The target was an elastic constant C11 of 109 GPa, within 7 GPa, and the candidates were 16 crystals that contain germanium. I calculated them one at a time with MACE-MPA-0 in MACE.

I started from the volume per atom values that earlier calculations had produced for the candidates:

| candidate | volume per atom (Å³) |
|---|---|
| MnCoIrGe (F-43m) | 13.205 |
| NiGe (CsCl type) | 13.152 |
| NiAuPd2Ge2 (P-6m2) | 15.317 |
| BaCaZn2Ge2 (P-6m2) | 25.189 |
| Cr2AlGe (P6_3/mmc) | 13.747 |
| Si13Ge (R3m) | 20.614 |
| SiGe3Sn2 (P3m1) | 26.427 |
| TaRuGe (P4/nmm) | 16.621 |
| Zr2Ti2SiGe (P4mm) | 18.095 |
| Ga4GeSb2Te (I-42m) | 28.608 |
| LiLaAu4Ge4 (P4mm) | 21.343 |
| Si9Ge (I-4) | 20.705 |
| LaTaSiGeO8 (I-4m2) | 12.642 |
| NaLiGeTeO6 (R3) | 12.491 |
| Ge7C (P3m1) | 20.672 |
| VIrRuGe (P4mm) | 13.847 |

Among crystals that contain germanium, earlier results showed volume per atom and elastic constant C11 mostly moving in opposite directions: a larger volume per atom usually meant a lower elastic constant C11. This guided the choice.

My first pick was NiAuPd2Ge2, with a result of 173 GPa.

Since the value was too high, I went for Ge7C, with a larger volume per atom of 20.672 Å³. It came out at 111 GPa.

The result was within the tolerance, so the search among the crystals ended here after two runs.